Which of the crystals that contain cobalt has the wanted density

We are looking for a crystal among 13 crystals that contain cobalt whose density is 9.013 g/cm³, give or take 0.200 g/cm³. Each candidate is calculated separately with PBE in Quantum ESPRESSO 7.5. We already know the mean atomic mass of all candidates. Here it is:

| candidate | structure | mean atomic mass (u) |
|---|---|---|
| FeCo2NiB2 | Cm | 42 |
| FeCo3Ni3Pt | P4mm | 75 |
| CoPtRu2Si8 | R-3m | 57 |
| FeCoPt | I4mm | 103 |
| CoCu2Au | F-43m | 96 |
| Zr4CoAu | I422 | 103 |
| FeCo2Pt | Heusler | 92 |
| Co3Ni2Ru | P-3m1 | 66 |
| CoSbO4 | I-4m2 | 41 |
| Zr2MnCoSe2 | R3m | 76 |
| CdCo2O3 | I-4m2 | 46 |
| V2MnCoAs2 | R3m | 61 |
| CoNi2Pd | P-6m2 | 71 |

Within crystals that contain cobalt, earlier results link the two properties. Crystals with a higher mean atomic mass mostly have a higher density, and we pick the next candidate with this in mind.

First we calculate CoCu2Au and get 11.813 g/cm³. The value is above the target, so we go to a lower mean atomic mass. CoNi2Pd, with 71 u, gives 9.607 g/cm³. The last two results give a linear estimate of about 64 u for the mean atomic mass. Of the crystals still left, Co3Ni2Ru is closest at 66 u. Its result is 9.486 g/cm³. A linear estimate from the last two results points to a mean atomic mass of roughly 46 u. The closest candidate left is CdCo2O3, at 46 u, which gives 5.840 g/cm³. From a straight line through the last two results, the target should sit at a mean atomic mass of about 63 u. V2MnCoAs2, with 61 u, is the nearest remaining candidate and gives 7.181 g/cm³. After five runs, the search ends without a match. Going by the results so far and the rule we used to choose candidates, the crystal we want should have a mean atomic mass between 61 u and 66 u, but none of the untried candidates falls in that range. The closest result was the one for Co3Ni2Ru, at 9.486 g/cm³.